**Finding the right biaxial strain in the (001) plane for a chosen c-axis Drude plasma energy in MoSi2 (I4/mmm)**

We set out to find which biaxial strain in the (001) plane gives MoSi2 (I4/mmm) a c-axis Drude plasma energy of 2.62 eV, within 0.03 eV, by calculating with PBEsol in VASP. The choice is limited, as the calculations can be carried out only at -2.4, -1.2, 0, +1.2 and +2.4 %.

Starting at 0 %, we obtain 2.77 eV. The result lies above the target. To learn which way to move, we need a second point, so the next run is at +1.2 %. It comes out at 2.62 eV. This falls within the tolerance of the target, and the search ends after two runs.